Among 15 crystals of three elements, which one reaches an effective electron mass of 0.267 mₑ, within 0.010 mₑ? Candidates are calculated one by one with PBE+D3(BJ) in GPAW. Before these runs, all structures were relaxed with PBEsol. Here is the band gap for each candidate, taken from earlier calculations:

```
candidate,structure,band gap (eV)
CsAgO,I4/mmm,1.516
CdCO3,R-3c,2.891
AlGaO3,Cm,3.288
MgGeO3,R-3c,2.639
Si3Ge3N8,P-6,3.283
GaInO3,R-3,1.676
MgZn3Te4,I-42m,1.526
AlGaSe3,Cm,0.765
AlInO3,Cm,2.111
Ga2CdSe4,I-4,1.487
AlGa3O6,Cm,2.743
ZnCd3Se4,P3m1,0.672
SiGe5N8,R-3m,2.239
ZnGa2Se4,I-4,1.575
GeSnSe4,I-4,1.233
```

The choice is guided by a trend seen in earlier results for crystals of three elements: a larger band gap mostly goes with a larger effective electron mass. A first run on GaInO3 yields 0.179 mₑ. With the last result too low, SiGe5N8 follows (band gap 2.239 eV, which is larger), and it gives 0.397 mₑ. From a linear estimate, the target should be near a band gap of 1.903 eV. Among the remaining crystals, AlInO3 (2.111 eV) is closest and gives 0.267 mₑ. This crystal matches 0.267 mₑ within tolerance, which ends the search.